## Which biaxial strain in the (100) plane brings ZrHfN2 (P4/mmm) to the target density?

The aim is to find the biaxial strain in the (100) plane at which ZrHfN2 (P4/mmm) reaches a density of 10.277 g/cm³, to within 0.020 g/cm³. We use PET-OMAD-S calculations, run in UPET 0.3.1. The settings we can compute are limited to 0, +1, +2 and +3 %.

The first run, at 0 %, gives 10.687 g/cm³. So far the result is too high. We know that stretching a crystal usually lowers its density, and that points the search toward +2 %. The run with +2 % gave 10.418 g/cm³.

Drawing a straight line through the last two results puts the target at about +3.0 %. We run at +3 %, the closest setting available, and get 10.285 g/cm³. This meets the target of 10.277 g/cm³ within the tolerance, so no further runs are needed.